### Screening crystals that contain germanium for a given maximum zone-centre phonon frequency without LO shift

Among 10 crystals that contain germanium, one with a maximum zone-centre phonon frequency without LO shift of 734.23 cm⁻¹ within 20.00 cm⁻¹ is sought. Each candidate is calculated separately using PET-OMat-S in UPET 0.3.1.

Known values of mean atomic mass for each candidate are given in the table.

| candidate | structure | mean atomic mass (u) |
|---|---|---|
| GePbSb2TeSe4 | Cm | 107.4 |
| SiGe2Pb | Cm | 95.1 |
| TiNi4Ge3 | Im-3m | 62.6 |
| CdGeN2 | P3m1 | 53.3 |
| CaSiGe | R3m | 46.9 |
| Si7Ge2C | R3m | 35.4 |
| Na2CoGeO4 | P-3m1 | 30.2 |
| Mn2CoRhGe2 | P-6m2 | 69.5 |
| Pd4SiGe | P4/mmm | 87.7 |
| CaRu2GeO6 | Fm-3m | 41.1 |

Earlier results for crystals that contain germanium show that those with a higher mean atomic mass mostly have a lower maximum zone-centre phonon frequency without LO shift. This was used to guide the choice.

The first calculation is for Pd4SiGe and gives 337.72 cm⁻¹.

Since the value is too low, the next candidate should have a lower mean atomic mass. CaRu2GeO6 (41.1 u) is chosen and gives 724.06 cm⁻¹.

With this result the search is complete: this crystal is the one required.